The task is to find the share of Y replaced by In at which Y2O3 (P2_1/m) has a lattice parameter c of 9.2925 Å, to within 0.0100 Å. The lattice parameter c is calculated with SevenNet-0 in SevenNet. We are restricted to runs at 0, 12.5, 75 and 100 %.

The first run, at 0 %, gives 9.3439 Å. Next comes 12.5 %, which gives 9.2957 Å. It is chosen because the first run, made at the extreme setting, gave a value that was too high, so only settings on the opposite side are left to try. The search is therefore complete after two runs, with the result within the tolerance.